# Picking a candidate from crystals of four elements with a given mean nearest-neighbour distance

Out of 11 crystals of four elements, the goal is one with a mean nearest-neighbour distance of 2.0902 Å, within 0.0400 Å. Candidates are calculated one after another with MACE-MPA-0 in MACE 0.3.16.

For each candidate the mean atomic mass is already available:

| candidate | structure | mean atomic mass (u) |
|---|---|---|
| LiInTl2Cl6 | P-3m1 | 74.32 |
| Al2GaInO6 | Cm | 33.45 |
| NbVSiC | P4/mmm | 45.99 |
| InAgSO | R3m | 67.69 |
| TiTa2V5C4 | P3m1 | 59.38 |
| LaLuAl2O6 | R32 | 46.38 |
| TaFePb2O6 | Pmm2 | 74.72 |
| Ge2BiSb3Te8 | Pm | 124.31 |
| Ba6GeSnO2 | Fm-3m | 104.73 |
| SrHfAl2O6 | Imm2 | 41.61 |
| AlIn2BN4 | I-4 | 40.43 |

Among crystals of four elements, a higher mean atomic mass has mostly gone together with a larger mean nearest-neighbour distance in earlier results, and we can use that to pick candidates. I started with Ba6GeSnO2, which gives 2.9494 Å. That is too high, so the next candidate should have a lower mean atomic mass: LaLuAl2O6, with 46.38 u. It gives 1.9908 Å. Too low. A higher mean atomic mass should help, so TiTa2V5C4 is next, with a mean atomic mass of 59.38 u, and it gives 2.0671 Å. So this crystal is the one, found after three runs.